In search of the right biaxial strain in the (0001) plane: the volume per atom of CaHgSO (P6_3mc)

My question here is simple: what biaxial strain in the (0001) plane brings the volume per atom of CaHgSO (P6_3mc) to 19.70 Å³, give or take 0.03 Å³? To find out, I ran PBEsol calculations in the unnamed plane-wave code. Only the following settings could be computed: -1.6, -0.8, 0, +0.8 and +1.6 %.

My first run, at 0 %, gives 19.40 Å³. So far the value was too low. It is well established that stretching a crystal usually gives it more volume, so the next setting to try was +1.6 %, and it gave 19.71 Å³.

Since this is within the tolerance, there was no need for another run. If I interpolate between my runs, the value should be exactly 19.70 Å³ near +1.548 %.